# Setting the mean nearest-neighbour distance of HgSe (zinc blende) through the pressure

The task was to find, by calculation with PBEsol in VASP, the pressure at which HgSe (zinc blende) has a mean nearest-neighbour distance of 2.5811 Å within 0.0050 Å. I should say that runs are possible at 0, 2, 4, 6 and 8 GPa and at nothing in between.

I started at 0 GPa, which gave 2.6612 Å. Up to now the value is too high. It is known that pressure usually brings the atoms closer together. Following that, the search moves on to 4 GPa, where the result is 2.6037 Å. A straight line through the last two runs reaches the target at about 5.6 GPa. The nearest setting available is 6 GPa, which gave 2.5806 Å. That meets the target within the tolerance, so there was no need to go further. In all, the search used three runs.